## Protocol: the share of B replaced by Al needed for a target lattice parameter c of BN (P-6m2)

The question is at which share of B replaced by Al the lattice parameter c of BN (P-6m2) reaches 6.26 Å, within 0.03 Å. I answer it with r2SCAN+rVV10 calculations in VASP. My calculations are restricted to the settings 0, 33.3, 50 and 83.3 %, so I cannot evaluate any value in between.

At 83.3 %, the first calculation yields 5.93 Å. The first run, at the extreme end of the available settings, gave a result that was too low, so only the settings on one side of it remain. I continue with 33.3 %, which gives 6.26 Å. The target of 6.26 Å is reached at 33.3 %, with 6.26 Å. This concludes the search after two runs.